Locating the pressure at which NbAs (I4_1md) reaches a set maximum zone-centre phonon frequency without LO shift

The question for NbAs (I4_1md) is which pressure gives a maximum zone-centre phonon frequency without LO shift of 272.77 cm⁻¹ within 1.00 cm⁻¹. Runs with PBEsol in VASP settle it. Calculations can be done at 0, 2.5, 5 and 10 GPa only, which sets the resolution of the answer.

At 2.5 GPa, the first result is 280.18 cm⁻¹.

The first value is too high, and one point gives no direction. The run at 5 GPa returns 287.07 cm⁻¹.

The straight line through the last two results meets the target at roughly -0.2 GPa. Running at the nearest setting, 0 GPa, gives 272.99 cm⁻¹.

With this, the target is met and the search is complete.

All runs so far are collected below in the order they were carried out.

```
pressure (GPa)  max. phonon at Γ, no LO shift (cm⁻¹)
2.5                                           280.18
5                                             287.07
0                                             272.99
```